At which strain along [001] under uniaxial stress does the band gap of MgS (rock salt) reach 4.25 eV, within 0.01 eV? We answer this with G0W0@PBE calculations in ABINIT 10.8.3. The structures used here come from an earlier relaxation with PBEsol. You can only run the calculation at the following settings: -1.5, -1, -0.5 and 0 %.

The first run, at −1.5 %, gives 4.16 eV. With −0.5 %, the next run gives 4.22 eV. This is the only direction left, because the first run used the last setting at one end of the range and its value was too low.

A linear estimate based on the last two runs points to about 0.00 %. We take the nearest available setting, 0 %, which gives 4.25 eV. This is within the tolerance, so the search ends here.